# Search for the pressure that gives AlInAsP (Pmm2) a target mean nearest-neighbour distance

At which pressure does AlInAsP (Pmm2) have a mean nearest-neighbour distance of 2.4634 Å? A deviation of up to 0.0010 Å is accepted. The search uses PBE calculations run in GPAW. No runs can be made at settings other than 0, 0.5, 1 and 2 GPa.

The search starts at 0 GPa. The result is 2.4757 Å.

Status: the value is too high. Known relation: pressure usually brings the atoms closer together. Next setting: 0.5 GPa. Result: 2.4693 Å.

By a straight line through the last two points, the target lies near 0.96 GPa. 1 GPa is the nearest setting available. It yields 2.4631 Å.

This matches the target of 2.4634 Å closely enough. The search ends.

All runs from this protocol are collected in the following table. They appear in the order of execution.

```
pressure (GPa)  mean nearest-neighbour distance (Å)
0                                            2.4757
0.5                                          2.4693
1                                            2.4631
```